This brief records a search among 11 crystals that contain magnesium for a maximum zone-centre phonon frequency without LO shift of 667 cm⁻¹ (tolerance 10 cm⁻¹). Each candidate is calculated in turn with SevenNet at the SevenNet-l3i5 level.

Each candidate is listed below together with its known mean atomic mass.

```json
[
  {"candidate": "Na2Mg2CS", "structure": "P4mm", "mean atomic mass (u)": 23},
  {"candidate": "Mg5Zn2S7", "structure": "Immm", "mean atomic mass (u)": 34},
  {"candidate": "Mg11Co2", "structure": "I-43m", "mean atomic mass (u)": 30},
  {"candidate": "Mg3AlGaO6", "structure": "R3m", "mean atomic mass (u)": 24},
  {"candidate": "Mg2SnPI3", "structure": "P4/mmm", "mean atomic mass (u)": 83},
  {"candidate": "MgZnGe2O6", "structure": "R3", "mean atomic mass (u)": 33},
  {"candidate": "Mg2MnZnO4", "structure": "P4mm", "mean atomic mass (u)": 29},
  {"candidate": "MgZnPt", "structure": "Imma", "mean atomic mass (u)": 95},
  {"candidate": "Ca2MgZn3O6", "structure": "R3", "mean atomic mass (u)": 33},
  {"candidate": "Mg3Zn3Se2S4", "structure": "Cm", "mean atomic mass (u)": 46},
  {"candidate": "MgZnS2", "structure": "P-4m2", "mean atomic mass (u)": 38}
]
```

For crystals that contain magnesium, previous results indicate that the maximum zone-centre phonon frequency without LO shift is mostly lower where the mean atomic mass is higher. The choice of candidates is guided accordingly.

The first result, for Mg2SnPI3, is 217 cm⁻¹. Since the value falls short of the target, the next candidate has a lower mean atomic mass. This is Mg3AlGaO6 (24 u), which yields 671 cm⁻¹. This is the crystal that was sought, and the search ends here.